Finding the biaxial strain in the (001) plane that gives Ba2TiPbO6 (Amm2) a chosen minimum direct gap

At which biaxial strain in the (001) plane does the minimum direct gap of Ba2TiPbO6 (Amm2) reach 1.26 eV, within 0.02 eV? Calculations with PBE in Quantum ESPRESSO answer the question. Calculations are available only at -0.75, 0, +0.75 and +1.5 %.

The search begins at +1.5 %, which gives 0.94 eV. At the first setting, which lies at the edge of the range, the value was too low. The search continues on the only side left, with +0.75 %, and the result is 1.04 eV. A linear estimate from the two latest runs gives about -0.90 %. Running at -0.75 %, the closest available setting, yields 1.27 eV. The target is reached within the tolerance, and the search finishes here.